Searching crystals of space group Cmcm for a given Debye temperature

Out of 14 crystals of space group Cmcm, which one has a Debye temperature of 423.8 K, within 10.0 K? We calculate Debye temperature one candidate at a time with SevenNet-l3i5 in SevenNet. Earlier calculations give us the volume per atom for each candidate, listed here:

| candidate | volume per atom (Å³) |
|---|---|
| ThCdSe3 | 26.357 |
| HfCo2SiGe | 13.934 |
| ZrSi | 17.841 |
| Ru2Re | 14.330 |
| YSc2In2N5 | 12.863 |
| InCuAu | 17.529 |
| MgGe2O5 | 11.062 |
| LaTiGe2 | 22.078 |
| CaIrS3 | 19.009 |
| LaRe2SiC | 16.583 |
| ZnGe2O5 | 11.194 |
| YAlGa | 20.928 |
| LuRe2SiC | 15.438 |
| MgHf2O5 | 13.473 |

Looking at earlier results for crystals of space group Cmcm, we see that a larger volume per atom usually comes with a lower Debye temperature. That tells us where to look.

We begin with YSc2In2N5 and get a Debye temperature of 550.8 K. Since the result is above the target, we pick LaRe2SiC with its larger volume per atom of 16.583 Å³. That gives 277.6 K. From a straight line through the last two results, the target sits at about 14.592 Å³ in volume per atom. Nearest of the remaining candidates is Ru2Re (14.330 Å³), which gives 348.8 K. Since the result is below the target, we pick MgHf2O5 with its smaller volume per atom of 13.473 Å³. That gives 418.4 K. So this is the crystal we were looking for.